This search covers 14 crystals of space group R-3m that contain oxygen. The target elastic constant C13 is 55.46 GPa, with a tolerance of 2.00 GPa. One candidate at a time is calculated with SevenNet-l3i5, using SevenNet. The table below gives the formation energy for each candidate. These values come from earlier calculations.

| candidate | formation energy (eV/atom) |
|---|---|
| LiAu3O2 | -0.47 |
| Mg2ScGa3O8 | -2.40 |
| Al3GaAg4O8 | -1.78 |
| LaTaS2O2 | -1.86 |
| LaTaTe2O2 | -1.49 |
| Mg2Al3InO8 | -2.65 |
| LiCu3O2 | -0.75 |
| Mg2Ga3InO8 | -2.04 |
| Mg5Zn2O7 | -2.30 |
| LaTaSe2O2 | -1.71 |
| Cu2H3BrO3 | -0.72 |
| NaCu3O2 | -0.65 |
| Mg4Cd3O7 | -1.93 |
| Ba2SrZr2Nb2O12 | -2.98 |

We use a rule from earlier results for crystals of space group R-3m that contain oxygen. In these crystals, the elastic constant C13 mostly falls as the formation energy rises. So a higher formation energy points to a lower elastic constant C13.

The first candidate is Ba2SrZr2Nb2O12. Its elastic constant C13 comes out at 112.99 GPa. This is above the target. A higher formation energy should help. LiAu3O2 has a formation energy of -0.47 eV/atom, and its result is 55.92 GPa. The value meets the target of 55.46 GPa. The search ends with this crystal.